Of 13 films with (001) faces, one with an ionisation energy of 4.84 eV, within 0.20 eV, is sought. Each candidate is calculated in turn with r2SCAN in the unnamed plane-wave code. Earlier calculations give the following values of mean nearest-neighbour distance for the candidates.

```
candidate         crystal structure                    film  mean nearest-neighbour distance (Å)
Na2Be2O3(001)                P2_1/c                   4.9 Å                                1.761
ZrHfO4(001)                 P-42_1m                   6.4 Å                                1.953
Sr2NF(001)                    Fd-3m                   7.9 Å                                2.547
SrCoGe2O6(001)                 C2/c                  10.5 Å                                1.841
Sr3SiO(001)                    Pnma                   7.0 Å                                2.597
La5Bi5S2O18(001)                  –  10 Å, S at the surface                                2.162
CdO(001)                  rock salt                  14.1 Å                                2.347
NbGaO4(001)                    P2/c                   7.4 Å                                1.888
LaAs2(001)                   P2_1/c                   5.1 Å                                2.659
GaInO3(001)                    C2/m                   5.9 Å                                1.881
HfTiO4(001)                    P2/c                   5.1 Å                                1.915
Li9Bi2Sb(001)                  Immm                   7.0 Å                                2.742
HfO2(001)                    rutile                  14.6 Å                                2.018
```

The choice is guided by earlier results for films with (001) faces, in which those with a larger mean nearest-neighbour distance mostly have a lower ionisation energy.

Run 1, HfO2(001): 5.84 eV. Too high, so a crystal with a larger mean nearest-neighbour distance is next: La5Bi5S2O18(001), with mean nearest-neighbour distance 2.162 Å. It gives 6.12 eV. With La5Bi5S2O18(001), the result moved away from the target. The rule of thumb fails here, so mean nearest-neighbour distance is not the only factor. The search continues. Since the last result is too high, the next candidate has a larger mean nearest-neighbour distance: Sr2NF(001), at 2.547 Å, giving 2.49 eV. A straight line through the last two results puts the target at a mean nearest-neighbour distance of about 2.298 Å. Nearest among those left: CdO(001) (2.347 Å), which gives 4.98 eV. This crystal is the one sought, and the search ends.